A target minimum optical phonon frequency of 71 cm⁻¹, with a tolerance of 1 cm⁻¹, is set for AlInAsP (Pmm2). The required biaxial strain in the (001) plane is located by calculations with PBEsol in VASP 6.6.1. No settings other than -4.5, -3, -1.5 and 0 % can be used for runs.

At 0 %, a value of 76 cm⁻¹ is obtained in the first run.

-1.5 % was chosen next and gave 74 cm⁻¹. It was selected because the first run, made at an extreme setting, gave a value that was too high, which leaves only the settings on one side.

Since the target was approached but not reached, the next run is made further on, at -4.5 %, giving 68 cm⁻¹.

A linear estimate from the last two runs places the target at about -3.0 %. The run is made at -3 %, the nearest available setting, and gives 71 cm⁻¹.

The target of 71 cm⁻¹ is thereby met within the tolerance. No further runs are needed.

The runs are summarized in the following table in order of execution.

| strain (%) | min. optical phonon at Γ (cm⁻¹) |
|---|---|
| 0 | 76 |
| -1.5 | 74 |
| -4.5 | 68 |
| -3 | 71 |